# Selection among crystals of space group Cm by bulk modulus

We search 9 crystals of space group Cm for a bulk modulus of 59 GPa, allowing a tolerance of 1 GPa. Each candidate is treated individually with VASP at the LDA level.

Previously calculated values of the mean nearest-neighbour distance are available for all candidates and are reported in the table that follows.

| candidate | mean nearest-neighbour distance (Å) |
|---|---|
| Al3GaSbAs3 | 2.4581 |
| Zn2HgSeS2 | 2.3496 |
| ZnCd3TeSe2S | 2.4669 |
| ZnCd2Hg3Te6 | 2.7095 |
| Al2GaInO6 | 1.8690 |
| Mg2HgSeS2 | 2.4565 |
| GeSnS2 | 2.6206 |
| Al5GaSb3P3 | 2.4334 |
| Cs2Sn2Br3Cl3 | 2.9649 |

Within crystals of space group Cm, a larger mean nearest-neighbour distance has mostly been found together with a lower bulk modulus in previous results, and this observation informs which candidate is examined next.

We begin with ZnCd2Hg3Te6, for which the bulk modulus comes out as 47 GPa. This result is too low, so a crystal with a smaller mean nearest-neighbour distance is chosen next: GeSnS2, with a mean nearest-neighbour distance of 2.6206 Å. It gives 55 GPa. From a straight line through the last two results, a mean nearest-neighbour distance of about 2.5762 Å is expected to meet the target. The remaining candidate nearest to this is ZnCd3TeSe2S, at 2.4669 Å, giving 60 GPa. This identifies the crystal sought, and no further candidates need to be examined.